The aim here is to find the biaxial strain in the (001) plane for which GaB2PN2 (I-4m2) has a density of 4.29 g/cm³, to within 0.01 g/cm³. Calculations were carried out with Quantum ESPRESSO at the PBEsol level. Runs are available at 0, +1.2, +2.4 and +3.6 % and at no other settings.

The first run, at 0 %, gives 4.36 g/cm³. The value obtained so far is too high. Since stretching a crystal usually lowers its density, the next run was made at +2.4 %, which gives 4.22 g/cm³. From the last two runs, a linear estimate puts the target at approximately +1.2 %. At +1.2 %, the closest available setting, the value is 4.29 g/cm³. This lies within the tolerance, and the search ends here.